The question: which of 12 crystals that contain oxygen has a band gap of 4.14 eV, within 0.20 eV? We calculate the band gap with HSE06@PBE in GPAW 26.7.0, one candidate at a time. Before these calculations, the crystal structures were relaxed with a different method, PBE+D3(BJ). The table below gives the mean atomic mass of each candidate, which is known beforehand.

```
candidate         mean atomic mass (u)
Nb2O5 (C2/c)                        38
NaNbSb2O6 (P4mm)                    46
RbBH8O7 (P-1)                       13
CdPO3 (R3)                          38
LiSbO2 (P3m1)                       40
Nb2O5 (C2/m)                        38
ZrPbI2O2 (P4mm)                     97
PtO2 (CdI2 type)                    76
ZnSn5O6 (P4mm)                      63
ZnCd2SnO4 (Pmm2)                    59
SiCO4 (Cmmm)                        17
Al2AsPO8 (P222)                     24
```

The choice is guided by earlier results for crystals that contain oxygen, in which those with a higher mean atomic mass mostly have a smaller band gap.

Starting with ZnSn5O6, we get 0.99 eV. That is too low, so next we take a crystal with a lower mean atomic mass: SiCO4, whose mean atomic mass is 17 u. It gives 4.03 eV. This crystal meets the target, and we stop after two runs.